At which pressure does the lattice parameter c of CaMg2Bi2 (P-3m1) attain 7.531 Å, within a tolerance of 0.010 Å? This question is addressed by PBEsol calculations in SIESTA. In the present work, only the settings 0, 1, 2 and 4 GPa were accessible to calculation.

A first calculation is made at 0 GPa, giving 7.606 Å.

The value obtained so far is too high. Since pressure usually shortens the lattice parameters, the next run used 2 GPa, which gave 7.461 Å.

The straight line through the preceding two runs meets the target at roughly 1.0 GPa. At the nearest available setting, 1 GPa, the result is 7.529 Å.

The result agrees with the target of 7.531 Å within the tolerance, which concludes the search.

The following table summarises all runs in the order in which they were performed.

| pressure (GPa) | c (Å) |
|---|---|
| 0 | 7.606 |
| 2 | 7.461 |
| 1 | 7.529 |